# Which biaxial strain in the (110) plane sets the density of ZrHf3O8 (P-4m2) to a given value

Target: density of ZrHf3O8 (P-4m2) equal to 9.706 g/cm³ within 0.030 g/cm³, varying biaxial strain in the (110) plane. Method PBEsol, code VASP. There are no runs outside -3, -2, -1 and 0 %, so intermediate settings cannot be checked.

Starting at 0 % gives 9.611 g/cm³. Current result: too low. Stretching a crystal usually lowers its density, so the correction points one way, and -2 % is the next run. It gives 9.927 g/cm³. A straight line through the last two runs hits the target at about -0.6 %. The nearest available setting is -1 %, which gives 9.766 g/cm³. No setting hits the target. -1 % and 0 % are neighbours and bracket 9.706 g/cm³, but neither result is within the tolerance. The closest is -1 %, at 9.766 g/cm³. Linear interpolation between the two puts the target at about -0.6 %.